**The biaxial strain in the (110) plane required for a set in-plane stress in AlRu (CsCl type)**

Exercise: at which biaxial strain in the (110) plane does the in-plane stress of AlRu (CsCl type) reach −3.0 GPa, within 0.6 GPa? We answer this with MACE-MPA-0 calculations in MACE 0.3.16. Consider only -1.6, -0.8, +0.8 and +1.6 %, since runs at any other setting are not possible here.

At +1.6 %, the calculation yields 5.6 GPa. With the value too high, the next setting is chosen on the side indicated by the fact that more stretching needs more tensile stress. This is +0.8 %, and the result is 2.9 GPa. From the last two runs, a linear estimate gives −0.95 %. The run at the nearest setting, −0.8 %, yields −3.3 GPa. The result is within the tolerance of the target value, so no further run is needed. The search took three runs.